Searching indium vacancies in crystals that contain arsenic for one with the wanted defect formation energy

The question was which of 11 indium vacancies in crystals that contain arsenic has a defect formation energy of 3.1 eV, to within 0.1 eV. I calculated the defect formation energy for one candidate at a time with PBEsol in VASP 6.6.1. From earlier calculations, the maximum shift of a host atom of each candidate is as follows:

\begin{tabular}{lrrr}
\hline
candidate & crystal structure & defect & max. shift of a host atom (Å) \\
\hline
AlGaIn2Sb2As2 & Pmm2 & In vacancy, cell of 31 atoms & 0.582 \\
GaIn2SbAs2 & P3m1 & In vacancy (site 4 of 4), cell of 35 atoms & 0.623 \\
AlInAs2 & P-4m2 & In vacancy, −2.4\% biaxial strain in the (001) plane, cell of 31 atoms & 0.516 \\
In3Sb2As & P3m1 & In vacancy (next to 3 As and 1 Sb), cell of 23 atoms & 0.637 \\
In6As5P & Cm & In vacancy (site 6 of 6), cell of 23 atoms & 0.347 \\
GaIn2As3 & I-4m2 & In vacancy, cell of 29 atoms & 0.500 \\
In4As3P & Amm2 & In vacancy (next to 4 As), cell of 31 atoms & 0.423 \\
GaIn4Sb3As2 & R3m & In vacancy (next to 1 As and 3 Sb), cell of 29 atoms & 0.622 \\
Al2In3As2P3 & Cm & In vacancy (site 1 of 3), cell of 29 atoms & 0.489 \\
GaIn5As6 & Amm2 & In vacancy (next to 6 As), cell of 23 atoms & 1.028 \\
AlIn4Sb3As2 & R3m & In vacancy (site 3 of 4), cell of 29 atoms & 0.612 \\
\hline
\end{tabular}

Earlier results for indium vacancies in crystals that contain arsenic show that those with a larger maximum shift of a host atom mostly have a lower defect formation energy, and I used that to guide the choice.

The search began with the In vacancy in GaIn2SbAs2, giving 1.4 eV. Since the result is below the target, I picked the In vacancy in In4As3P, whose maximum shift of a host atom is smaller, at 0.423 Å. It came out at 3.1 eV. So this is the crystal in question, and the search ended after two runs.